Search over pressure for SiGe (Cm): the lattice parameter c should come to 5.519 Å within 0.002 Å. Calculations: PBEsol, VASP. The available settings are 0, 0.5, 1 and 1.5 GPa, and no runs can be made at other values.

The first run, at 0 GPa, gives 5.540 Å. So far the result is too high. Because pressure usually shortens the lattice parameters, the search moves to 0.5 GPa. The result there is 5.529 Å. Drawing a straight line through the last two results gives about 0.95 GPa. 1 GPa is the nearest setting and yields 5.518 Å. That is near enough to 5.519 Å, so the search ends after three runs.